# Choosing the biaxial strain in the (001) plane that gives FeNiB2 (I-4m2) a target maximum atomic spin moment

In this exercise we ask at which biaxial strain in the (001) plane the maximum atomic spin moment of FeNiB2 (I-4m2) reaches 1.18 μB, within 0.01 μB. We answer it with PBE calculations in VASP. The available settings are limited to -3.6, -2.4, -1.2 and 0 %.

Run one is at 0 % and yields 1.15 μB.

We began at one end of the range and got a value below the target. The search can only continue in one direction now. Trying −2.4 % gives 1.24 μB.

From the last two results, a straight line suggests about −0.8 %. So we try −1.2 %, the nearest available setting. The result is 1.18 μB.

That is close enough to the target of 1.18 μB, and we can stop.